Screening of crystals that contain tellurium for a prescribed mean nearest-neighbour distance

Using the unnamed code and PBE, the mean nearest-neighbour distance is calculated for candidates from a set of 11 crystals that contain tellurium, one at a time, until a value within 0.020 Å of 2.540 Å is found.

The mean atomic mass of each candidate is already known and is listed below.

\begin{tabular}{lr}
\hline
candidate & mean atomic mass (u) \\
\hline
Mg6TeSe4S (P3m1) & 51.8 \\
CdHg2Te2Se (P3m1) & 141.3 \\
GeBi2Te2S2 (Imm2) & 115.7 \\
Mg2Zn3Te3Se2 (R3m) & 78.5 \\
Mg6Te2SeS3 (P31m) & 48.0 \\
ZnBe3Te3S (R3m) & 63.4 \\
Zn7CdTeSe3S4 (Pm) & 66.4 \\
Cr2NiTe4 (C2/m) & 96.2 \\
In4CdAs4Te (R3m) & 99.9 \\
CsTe2O6 (Fd-3m) & 53.8 \\
Cd6TeSe5 (P3m1) & 99.7 \\
\hline
\end{tabular}

Among crystals that contain tellurium, a higher mean atomic mass has mostly gone with a larger mean nearest-neighbour distance in earlier results. The next candidate is chosen on this basis. Run 1, Cd6TeSe5: 2.698 Å. The value is too high. Mg2Zn3Te3Se2, with its lower mean atomic mass of 78.5 u, is calculated next and yields 2.628 Å. Assuming a linear relation between the last two points gives 51.8 u. The remaining candidate closest to this in mean atomic mass is Mg6TeSe4S (51.8 u). Its value is 2.584 Å. Since the value exceeds the target, the search moves to a lower mean atomic mass. Mg6Te2SeS3, at 48.0 u, gives 2.537 Å. The search is complete: the crystal sought has been identified after four runs.